At which biaxial strain in the (110) plane does the minimum direct gap of Si (diamond) come to 3.02 eV, within 0.02 eV? This is determined below with HSE03 in VASP 6.6.1. The calculations were carried out on structures that had already been relaxed with PBEsol. The settings considered here are restricted to 0, +0.75, +1.5 and +2.25 %.

A first calculation at 0 % gives 3.16 eV. Since the result at the outermost setting already exceeded the target, only settings on one side were left. The calculation was then repeated with +0.75 %, which gave 3.01 eV. This lies within the tolerance, and the search was concluded after two runs. An exact value of 3.02 eV would correspond, by interpolation between the runs, to roughly +0.700 %.